Searching crystals of space group Cm that contain oxygen for a crystal of given effective electron mass

Which of 9 crystals of space group Cm that contain oxygen has an effective electron mass of 0.27 mₑ, within 0.04 mₑ? The effective electron mass is computed one candidate at a time with r2SCAN in VASP 6.6.1.

The band gap of every candidate is already known from previous calculations:

\begin{tabular}{lr}
\hline
candidate & band gap (eV) \\
\hline
In4Te5O & 1.01 \\
Mg2ZnCd5O8 & 0.90 \\
ScTa2InO8 & 3.47 \\
Mg2GePbO4 & 1.87 \\
Zn3Al2SnO8 & 2.34 \\
Zn3CdO4 & 0.75 \\
Mg4ZnCd2O7 & 1.84 \\
LaBi3O8 & 1.02 \\
Mg3Al2SnO8 & 3.67 \\
\hline
\end{tabular}

Among crystals of space group Cm that contain oxygen, those with a larger band gap have mostly had a larger effective electron mass in earlier results. That guides which candidate to try.

ScTa2InO8 goes first and gives an effective electron mass of 1.16 mₑ. Too high. A smaller band gap should help, so Mg4ZnCd2O7 (1.84 eV) comes next and yields 0.28 mₑ. It matches 0.27 mₑ, which ends the search after two runs.